# Locating a specified band gap among films with (001) faces

Among 8 films with (001) faces, the search looks for one with a band gap of 2.48 eV, within 0.10 eV. Each candidate is calculated separately with LDA in Quantum ESPRESSO 7.5.

Earlier calculations give the mean nearest-neighbour distance of each candidate, listed below.

| candidate | crystal structure | film | mean nearest-neighbour distance (Å) |
|---|---|---|---|
| ReWMo(001) | – | 13 Å, Mo at the surface | 2.6339 |
| TiO2(001) | – | 9 Å, O at the surface | 1.7953 |
| NaF(001) | rock salt | 11.3 Å | 2.2455 |
| Zr2Hf3C5(001) | – | 12 Å, Zr at the surface | 2.2575 |
| SiO2(001) | P4_12_12 | 8.5 Å | 1.5810 |
| VSi2(001) | Fddd | 12.5 Å | 2.4286 |
| Ti3O5(001) | Cmcm | 4.9 Å | 1.8392 |
| Sr2CuO4(001) | I4/mmm | 12.1 Å | 2.0564 |

The choice of candidate follows a trend from earlier results for films with (001) faces: where the mean nearest-neighbour distance is larger, the band gap is mostly smaller.

1. First calculated is VSi2(001). Its band gap comes out as 0.00 eV.
2. The result lies below the target. Next is Ti3O5(001), whose mean nearest-neighbour distance of 1.8392 Å is smaller, and the calculation gives 0.71 eV.
3. With the value too low, SiO2(001) follows, with a smaller mean nearest-neighbour distance of 1.5810 Å. It yields 3.70 eV.
4. A straight line through the last two results puts the target at a mean nearest-neighbour distance of about 1.6864 Å. Of the remaining candidates, TiO2(001) comes nearest, at 1.7953 Å, and gives 2.47 eV.

This crystal is the one that was looked for, and the search ends after four runs.